Using PBE+D3(BJ) calculations in GPAW, one crystal at a time, we look among 15 crystals that contain antimony for a minimum direct gap of 0.88 eV, within 0.10 eV. We start from structures that had already been relaxed with PBEsol. Before any calculation, the mean atomic mass of all candidates is known. It is listed below.

```
candidate    structure  mean atomic mass (u)
Al3GaSb3As          Cm                    74
SrSb2O6          P-31m                    47
AgSbO2            C2/m                    65
Al4Sb3As         I-42m                    69
Al5GaSb6            Pm                    78
Al4GaInSb6        P3m1                    85
Ag3SbS3            R3c                    77
Al5GaSb6          P3m1                    78
GaSb          wurtzite                    96
Zn3Sb2S2Cl8       C2/m                    52
Al8SbAs6P         Pmm2                    51
Ba2ZnSb2          Ibam                   117
Al3Sb2As          P3m1                    67
BaSb2O6          P-31m                    53
AlIn2Sb3         I-4m2                   104
```

For crystals that contain antimony, earlier results indicate that mean atomic mass and minimum direct gap mostly run against each other. A higher mean atomic mass tends to mean a smaller value of minimum direct gap, and we let this steer the search.

Beginning with AlIn2Sb3, we find 0.25 eV. That falls short, so we pick a candidate with a lower mean atomic mass, namely GaSb (96 u), which yields 0.15 eV. With GaSb the value moved the wrong way, which shows that the mean atomic mass is not the only thing that matters. We carry on. Since the result is too low, we choose Al4GaInSb6, whose mean atomic mass of 85 u is lower. The calculation gives 0.33 eV. The straight line through the two latest results meets the target at a mean atomic mass of about 51 u. Among the remaining crystals Al8SbAs6P, with 51 u, is closest, and its result is 0.98 eV. We have therefore found the crystal we were looking for, after four runs in total.